Finding a crystal with a chosen formation energy among crystals that contain cadmium

I searched 11 crystals that contain cadmium for a formation energy of -1.9826 eV/atom, allowing 0.0700 eV/atom either way, calculating one candidate at a time with MACE-MPA-0 in MACE 0.3.16.

Here are the candidates with their volume per atom, as found in earlier calculations:

```
candidate           volume per atom (Å³)
MgZnCd2O4 (Pm)                    14.379
MgCdHg8Se10 (P3m1)                30.591
CdHgAsCl (P3m1)                   31.456
CdPbS2 (I4/mcm)                   23.138
BaCdPt (P-6m2)                    29.482
MgZn4CdS6 (C2)                    21.565
RbScCdN2 (P-4m2)                  22.002
HfCd2SnO6 (P4/m)                  12.864
Ca4CdO5 (Immm)                    13.977
Cd6TeSe4S (Cm)                    30.588
MgZn2Cd2Se5 (C2/m)                21.432
```

For crystals that contain cadmium, the earlier data suggest a pattern: the volume per atom and the formation energy mostly rise together. So when I needed a higher formation energy, I looked at candidates with a larger volume per atom. First I calculated Cd6TeSe4S and got -0.6070 eV/atom. The value lies above the target, so I went on to MgZn4CdS6, whose volume per atom is smaller (21.565 Å³). It gave -0.8802 eV/atom. The result was above the target, so the next run was HfCd2SnO6, with its smaller volume per atom of 12.864 Å³. It gave -2.0289 eV/atom. That matches the target of -1.9826 eV/atom within the tolerance, which makes this crystal the one sought. The search took three runs.